The question is at which biaxial strain in the (001) plane the minimum optical phonon frequency of GeO2 (rutile) reaches 151 cm⁻¹, to within 1 cm⁻¹. We answer it by calculation with PBEsol in VASP. The calculations are limited to a fixed set of settings, namely -1.2, 0, +1.2 and +2.4 %, and no values in between are available.

The first run, at −1.2 %, gives 147 cm⁻¹. The first run used a setting at one end of the available range, and its value came out too low. Only settings on one side remain, so the next run uses +1.2 %. It gives 154 cm⁻¹.

From a linear estimate based on the last two runs, the target should lie near +0.2 %. The run at 0 %, as close as the settings allow, gives 151 cm⁻¹. The result is close enough to the target of 151 cm⁻¹, and no further runs are needed.